Setting the biaxial strain in the (001) plane for a given mean nearest-neighbour distance of Si2GeC (Pmn2_1)

The question is at which biaxial strain in the (001) plane the mean nearest-neighbour distance of Si2GeC (Pmn2_1) reaches 2.0102 Å, within 0.0006 Å. It is answered by PET-OMAD-S calculations in UPET. No settings other than -2.25, -1.5, -0.75 and 0 % are accessible for the runs.

A starting run at 0 % yields 2.0182 Å. Because stretching a crystal usually moves its atoms apart, a value that is too high indicates on which side the next setting should lie. The setting −1.5 % was taken and yielded 2.0102 Å. Since the tolerance is satisfied, the search stops at this point, after two runs.